# Share of Ge replaced by C needed for a given mean nearest-neighbour distance in Si5Ge6Sn (Pm)

At what share of Ge replaced by C does the mean nearest-neighbour distance of Si5Ge6Sn (Pm) come to 1.973 Å, within a tolerance of 0.006 Å? Calculations with PET-MAD-S 1.6 in UPET are used to find out. Calculations for this entry are available only at 0, 16.7, 66.7, 83.3 and 100 %.

The search begins at 16.7 %, where the result is 2.246 Å. The result is above what is sought. To learn which way the setting should change, a second calculation is done at 0 %, which gives 2.414 Å. By a linear estimate from the last two runs, the target should lie near 44 %. Using the closest available setting, 66.7 %, gives 1.971 Å. The value is close enough to the target of 1.973 Å, which ends the search after three runs.

For reference, every run mentioned so far appears below, in the sequence in which it was performed.

<table>
<tr><th>share replaced (%)</th><th>mean nearest-neighbour distance (Å)</th></tr>
<tr><td>16.7</td><td>2.246</td></tr>
<tr><td>0</td><td>2.414</td></tr>
<tr><td>66.7</td><td>1.971</td></tr>
</table>